Question: which of 13 crystals of space group Pm-3m has a density of 9.559 g/cm³, within 0.200 g/cm³? The density is calculated for one candidate at a time, with r2SCAN in the unnamed plane-wave code.

The mean atomic mass, already known, is listed for each candidate:

```
candidate	mean atomic mass (u)
ScRh3C	73.1
Si4Ge3Sn	56.1
La4O	114.3
TaNb3B4	62.9
Lu3ZrN4	84.0
Zr3WN4	64.2
Y3AlO	61.9
TiPd3Si8	49.3
La3AlO	91.9
Sc3AlO	35.6
ZnIn3Se3S	84.9
LaB6	29.1
Lu4Se3S	121.1
```

For crystals of space group Pm-3m, earlier results link a higher mean atomic mass with a higher density in most cases. Candidates are picked with this in mind.

1. First candidate: Si4Ge3Sn, with a density of 4.935 g/cm³.
2. To bring the value up, La4O is chosen (mean atomic mass 114.3 u, higher). Result: 6.741 g/cm³.
3. The result is below target. Next comes Lu4Se3S, whose mean atomic mass is higher at 121.1 u, and it gives 9.419 g/cm³.

Match found. The search ends with this crystal.